**Selecting crystals that contain lead by shear modulus**

This entry seeks, among 14 crystals that contain lead, one with a shear modulus of 35.3 GPa, within 0.9 GPa. The shear modulus is calculated for one candidate at a time with PET-OMat-S in UPET. Below, the mean nearest-neighbour distance of each candidate is given as found in earlier calculations.

```
candidate    structure  mean nearest-neighbour distance (Å)
Ge2Sn3Pb          P3m1                               2.7654
Co2SnPb3          Fmm2                               2.8279
YSn2Pb          P4/mmm                               3.3746
Ac2ZnPb        Heusler                               3.5162
Pb7TeSe6          C2/m                               3.1087
LaTiPb4         P6/mmm                               3.2172
MgPb2Se2S        P-3m1                               2.8960
GeSn2Pb     I2_12_12_1                               2.7855
In5Fe6Pb          Immm                               2.6774
Pb5SeS4           Immm                               3.0008
YPbBi2          P4/mmm                               3.4256
Si5Ge2PbC4        Pmm2                               2.0737
Si5Sn2Pb            Pm                               2.4637
Si8PbC             R3m                               2.2589
```

Among crystals that contain lead, a larger mean nearest-neighbour distance has mostly gone with a lower shear modulus in earlier results, and the search uses this to choose. A first calculation, for MgPb2Se2S, yields 26.0 GPa. The value is below the target. A candidate with a smaller mean nearest-neighbour distance, In5Fe6Pb at 2.6774 Å, gives 35.3 GPa. This is the crystal the search was looking for, found after two runs.